**Going through crystals that contain arsenic to match a band gap**

Which of 11 crystals that contain arsenic has a band gap of 1.8 eV, within 0.1 eV? To find out, we run HSE06 calculations in PySCF 2.15.1, one candidate per run. Before any of these calculations, the crystal structures had been relaxed with PBEsol, which is another method. Each candidate comes with a known mean atomic mass:

```
candidate,structure,mean atomic mass (u)
ZnGeAs2,I-42d,72
ZnSnAs2,I-42d,83
TaCu3As2I2,Cmm2,97
AlGaInAs3,P3m1,73
KSr2AsBr2,P-6m2,75
ZnSiAs2,I-42d,61
Al2AsP,P-4m2,40
KZnAs,P6_3/mmc,60
In4SbAs2P,Pmm2,95
GaAl3As4,P-43m,56
BaInAuAs2,P3m1,120
```

We can lean on earlier results here. For crystals that contain arsenic, a higher mean atomic mass mostly comes with a smaller band gap.

The first candidate is KSr2AsBr2, and it gives 1.1 eV.

Below the target. Next is GaAl3As4, whose mean atomic mass is lower at 56 u, giving 1.9 eV.

Here we have it: this crystal is the one we wanted.